# TiTaGe2O6 (Fm-3m): the pressure that gives the wanted density

The pressure at which the density of TiTaGe2O6 (Fm-3m) reaches 6.74 g/cm³, within 0.02 g/cm³, is sought by calculations with PBEsol in VASP. No settings other than 0, 4, 8 and 16 GPa were considered in the runs.

The search is started at 0 GPa, which gives 6.50 g/cm³.

So far the value is too low. 8 GPa is tried next, since pressure raises the density. It gives 6.75 g/cm³.

The target of 6.74 g/cm³ is met within the tolerance, and the search is stopped.

For exactly 6.74 g/cm³, interpolation between the runs suggests a setting of about 7.68 GPa.